# Picking one of the films with (10-10) faces by its surface energy

Which of these 8 films with (10-10) faces has a surface energy of 1.6 J/m², within 0.1 J/m²? To answer that, the candidates were calculated one at a time with PBEsol in VASP 6.6.1.

The table below lists the mean nearest-neighbour distance for each candidate, as known from earlier calculations.

| candidate | crystal structure | film | mean nearest-neighbour distance (Å) |
|---|---|---|---|
| NiSe(10-10) | NiAs type | 12.6 Å | 2.43 |
| RhPb(10-10) | P6/mmm | 16.4 Å | 2.74 |
| Pd(10-10) | hcp | 4.7 Å | 2.65 |
| NiBi(10-10) | NiAs type | 10.7 Å | 2.60 |
| CoRh(10-10) | R-3m | 3.8 Å | 2.43 |
| Sc2InN3(10-10) | P-3m1 | 11.1 Å | 2.12 |
| HfNb2CN2(10-10) | P-3m1 | 8.2 Å | 2.08 |
| Sr4Se3S(10-10) | R-3m | 5.0 Å | 2.90 |

Among films with (10-10) faces, a larger mean nearest-neighbour distance has mostly gone with a lower surface energy in earlier results. I used that to guide the choice.

The first candidate is Sr4Se3S(10-10), and its surface energy comes out at 0.8 J/m². That is too low, so the next candidate should have a smaller mean nearest-neighbour distance: Pd(10-10), with a mean nearest-neighbour distance of 2.65 Å. It gives 1.6 J/m². That is close enough to 1.6 J/m², so the search stops with this crystal.